The aim is to find a crystal among 8 crystals with the half-Heusler structure whose maximum zone-centre phonon frequency without LO shift is 195.48 cm⁻¹, accurate to 4.00 cm⁻¹. Candidates are run one at a time with PBE in GPAW 26.7.0. The volume per atom of each candidate is already known from earlier calculations and is listed below.

| candidate | volume per atom (Å³) |
|---|---|
| GaAgSi | 19.145 |
| LuAuSn | 24.598 |
| ZrCoP | 15.427 |
| TiFeSn | 18.339 |
| TiFeP | 13.846 |
| ZrSO | 16.020 |
| GaCuSi | 16.573 |
| AlCuPt | 16.914 |

Among crystals with the half-Heusler structure, a larger volume per atom has mostly gone with a lower maximum zone-centre phonon frequency without LO shift in earlier results. We use this to choose the next candidate. We start with TiFeSn, which gives 235.17 cm⁻¹. Too high, then, so we look for a larger volume per atom and pick GaAgSi (19.145 Å³). The result is 213.41 cm⁻¹. This is above the target, so we move to a crystal with a larger volume per atom, namely LuAuSn (24.598 Å³), which gives 135.21 cm⁻¹. The results gathered so far, together with the search rule, narrow the volume per atom of the wanted crystal to between 19.145 Å³ and 24.598 Å³. As there are no untried candidates in that range, the search ends here. The closest we got was GaAgSi's value of 213.41 cm⁻¹.